At what biaxial strain in the (0001) plane does Hf2Se3S (P-3m1) reach a mean nearest-neighbour distance of 2.6153 Å, to within 0.0010 Å? To find out, we run PBE+D3(BJ) calculations in VASP 6.6.1 at several settings. Only the following settings are available for runs: -2, -1, 0, +1 and +2 %.

Our first setting is 0 %, which gives 2.6225 Å. We know that stretching a crystal usually moves its atoms apart. With the current value too high, the workflow steps to -2 % and obtains 2.6082 Å.

Drawing a straight line through the last two points puts the target near -1.0 %. We run at -1 %, the closest setting we can use, and get 2.6149 Å. Since the value is within the tolerance, the workflow stops at this point.